Reaching a wanted band gap in HfSnO4 (I4_1/a): a scan of the pressure

Calculations with r2SCAN in VASP are used to find the pressure at which HfSnO4 (I4_1/a) has a band gap of 4.057 eV, to within 0.020 eV. The choice is limited to 0, 4, 8 and 12 GPa, because runs were possible only at these settings.

The first run, at 0 GPa, gives 3.829 eV.

With the first run at the limit of the range and its value too low, only the settings on the far side were left to try. 8 GPa came next and gave 4.067 eV.

This meets the target within the tolerance, which ended the search.

By interpolation between the runs, exactly 4.057 eV corresponds to about 7.66 GPa.